### Search among crystals with the half-Heusler structure for a given maximum zone-centre phonon frequency without LO shift

The question is which of 16 crystals with the half-Heusler structure has a maximum zone-centre phonon frequency without LO shift of 153.58 cm⁻¹, within 6.00 cm⁻¹. The maximum zone-centre phonon frequency without LO shift is calculated with r2SCAN in the unnamed code, one candidate after the other.

For each candidate, the volume per atom is known from earlier calculations. The table shows these values.

```
candidate	volume per atom (Å³)
TiCoSb	16.71
NbRuSi	17.00
ScPtSb	21.36
YPdSn	24.11
PtGeAs	18.63
GdPtSb	24.28
TiPtSn	19.75
VRuSi	15.30
FeNiSb	16.63
TiAlCu	16.08
NbNiSi	14.96
NiPbC	15.48
WMoSi	17.63
CePdSn	24.94
ScAuSn	22.51
ZrPtSi	18.98
```

The search relies on a rule for crystals with the half-Heusler structure. From earlier results, those with a larger volume per atom mostly show a lower maximum zone-centre phonon frequency without LO shift.

First candidate: ScPtSb. Result: 227.62 cm⁻¹.

This is too high. So a crystal with a larger volume per atom is next: CePdSn, with 24.94 Å³. It gives 142.15 cm⁻¹.

By a straight line through the last two points, the target lies at a volume per atom near 24.46 Å³. We pick GdPtSb, with 24.28 Å³. It gives 150.80 cm⁻¹.

The search is complete. This is the crystal it was looking for.